This section determines the biaxial strain in the (10-10) plane required for GaAs (wurtzite) to reach a volume per atom of 24.7 Å³ within 0.1 Å³. All runs were performed in tblite at the GFN1-xTB level. No settings other than -1, 0, +1 and +2 % are accessible in the calculations.

At 0 %, the first calculation yielded 24.1 Å³.

As the result is too low and stretching a crystal usually gives it more volume, the search was moved accordingly. With +2 %, 24.7 Å³ was obtained.

This lies within the tolerance, and the search was completed.